Which of 12 crystals that contain zinc has a transverse speed of sound of 2.231 km/s, within 0.040 km/s? We calculate the transverse speed of sound for one candidate at a time with Stillinger-Weber in LAMMPS.

For each candidate, earlier calculations supply the volume per atom, shown in the table that follows.

| candidate | structure | volume per atom (Å³) |
|---|---|---|
| Zn3Hg2SeS4 | Imm2 | 22.4 |
| ZnCd3Te4 | P3m1 | 32.4 |
| Zn5SeS4 | R3m | 20.4 |
| Zn6TeSeS4 | P3m1 | 22.0 |
| ZnHgSe2 | R3m | 25.3 |
| Zn2Hg2SeS3 | Pmm2 | 23.1 |
| Zn5CdTe5S | P3m1 | 27.6 |
| Zn2Cd2SeS3 | Fmm2 | 23.0 |
| ZnCd3Se4 | P-43m | 26.4 |
| Zn3Cd2SeS4 | R3m | 22.1 |
| CdZnS2 | R3m | 22.2 |
| Zn2Cd2Te2SeS | Pm | 27.2 |

Earlier results for crystals that contain zinc show that those with a larger volume per atom mostly have a lower transverse speed of sound. This guides the choice of the next candidate. The first candidate is Zn6TeSeS4, with a transverse speed of sound of 2.779 km/s. To bring the result down toward the target, we choose a larger volume per atom: ZnCd3Se4 with 26.4 Å³, giving 2.366 km/s. The last two results suggest, by a linear estimate, a volume per atom of about 27.8 Å³, so the next candidate is Zn5CdTe5S (27.6 Å³). Its result is 2.007 km/s. A linear estimate from the last two results points to a volume per atom near 26.9 Å³. The closest remaining candidate is Zn2Cd2Te2SeS, at 27.2 Å³, and it yields 2.251 km/s. That identifies the crystal in question, which ends the search after four runs.